For AuSbS2 (P3m1), the volume per atom should reach 24.686 Å³, give or take 0.050 Å³. The setting varied is the pressure, and each run uses PBEsol in VASP 6.6.1. Runs are available only at the following settings: 0, 0.5, 1 and 2 GPa.

The search starts at 2 GPa, which gives 24.272 Å³. The value so far is too low. Since pressure lowers the volume per atom, the next setting to try is 1 GPa, and it gives 24.703 Å³.

This is close enough to 24.686 Å³, so no further runs are needed. An interpolation between the runs puts the point of exactly 24.686 Å³ at about 1.039 GPa.